## Finding a crystal with a set effective electron mass among crystals that contain nickel

For 9 crystals that contain nickel, r2SCAN calculations in the unnamed code determine the effective electron mass one crystal at a time until one matches 2.16 mₑ within 0.05 mₑ. Each candidate already has a minimum direct gap from earlier calculations. The table collects these values.

```
candidate              minimum direct gap (eV)
HfNiGe (half-Heusler)                    1.545
Sr2NiTeO6 (C2/m)                         1.627
TiNiGe (half-Heusler)                    1.651
TiNiSi (half-Heusler)                    1.574
SrNiO3 (P6_3mc)                          1.921
Y2ZnNiO6 (R-3)                           1.850
Ti2GaNi2P (R3m)                          0.656
BaNiO2 (Cmcm)                            0.847
NiF2 (rutile)                            3.092
```

This trend holds for crystals that contain nickel in earlier results: as the minimum direct gap gets larger, the effective electron mass mostly gets larger. It guides which candidate comes next.

1. The search begins with Sr2NiTeO6, which gives 1.34 mₑ.
2. To raise the value, the next candidate is NiF2, with a larger minimum direct gap of 3.092 eV. It gives 2.18 mₑ.

With this result inside the tolerance, the search is complete.